The question is at which biaxial strain in the (001) plane the minimum direct gap of HfO2 (rutile) reaches 5.86 eV. A tolerance of 0.01 eV is allowed. Calculations with HSE06@PBE in GPAW answer it. The structures used here come from a relaxation with PBE. We can run the calculation at -2, -1, 0, +1 and +2 %, and at no other setting.

The search begins at 0 %. This gives 5.74 eV. The value lies below the target. The direction is not yet known. So we try +2 %, which gives 5.61 eV. A straight line through the last two runs reaches the target at about -1.8 %. The nearest available setting is -2 %. It gives 5.86 eV. This matches the target of 5.86 eV within the tolerance. The search ends after three runs.